## Selecting from crystals that contain gallium by band gap

Among 11 crystals that contain gallium, we looked for a band gap of 1.094 eV, within 0.100 eV. The band gap was computed with LDA in FLEUR for one candidate at a time. Structural relaxation had been done with r2SCAN before these calculations. Below, the candidates are listed with their known mean atomic mass.

| candidate | mean atomic mass (u) |
|---|---|
| YGaIn2N4 (Pm) | 55.54 |
| Ga2CuAsS2 (I-4m2) | 57.01 |
| AlGaIn2P4 (P-42m) | 56.28 |
| Nb2GaC (P6_3/mmc) | 66.89 |
| AlGa2SbAs2 (Imm2) | 73.01 |
| GaIn2Bi2P (I-4m2) | 124.72 |
| AlGa2N3 (Immm) | 34.74 |
| GaTlSe2 (I4/mcm) | 108.01 |
| ScGaO3 (P6_3/mmc) | 32.54 |
| GaAlN2 (I-42d) | 31.18 |
| GaTlTe2 (I4/mcm) | 132.33 |

The choice of candidates followed a trend from earlier results for crystals that contain gallium. In these, the band gap mostly falls as the mean atomic mass rises.

1. Ga2CuAsS2 was calculated first. It gives 0.000 eV.
2. To raise the result, we chose GaAlN2, whose mean atomic mass is lower (31.18 u). This gives 2.915 eV.
3. A linear estimate places the target near a mean atomic mass of 47.32 u. The closest remaining candidate is YGaIn2N4, with 55.54 u, which gives 0.607 eV.
4. The value is too low. The next candidate, AlGa2N3, has a lower mean atomic mass of 34.74 u and gives 1.172 eV.

This crystal meets the target of 1.094 eV, and the search ends.